We have 11 crystals of space group C2/m and want one with a minimum direct gap of 3.280 eV, allowing 0.100 eV. Calculations with rSCAN in VASP 6.6.1 are made for one candidate at a time. Before these calculations, the structures were relaxed with a different method, PBE.

Before any calculation, we already know the mean atomic mass of each candidate, as listed below.

<table>
<tr><th>candidate</th><th>mean atomic mass (u)</th></tr>
<tr><td>CdPb5Se2S4</td><td>119.55</td></tr>
<tr><td>CdSnO3</td><td>55.82</td></tr>
<tr><td>In2Si2O7</td><td>36.16</td></tr>
<tr><td>Al2Ga2SiO8</td><td>26.88</td></tr>
<tr><td>SnPb5Se2S4</td><td>120.07</td></tr>
<tr><td>Ge3Sn2Te5</td><td>109.33</td></tr>
<tr><td>ZnPb5Se2S4</td><td>115.63</td></tr>
<tr><td>Ta2Cu2O7</td><td>54.63</td></tr>
<tr><td>Pb5SeS4</td><td>124.32</td></tr>
<tr><td>In2Ge2O7</td><td>44.26</td></tr>
<tr><td>SnPbO3</td><td>74.78</td></tr>
</table>

To choose the next candidate, we use a trend seen in earlier results for crystals of space group C2/m: where the mean atomic mass is higher, the minimum direct gap is mostly smaller. The search opens with SnPbO3. Its minimum direct gap is 2.003 eV. The result is below the target. We therefore try In2Si2O7, with a lower mean atomic mass of 36.16 u, and obtain 3.342 eV. The search is finished, since this crystal comes close enough to 3.280 eV. It took two runs.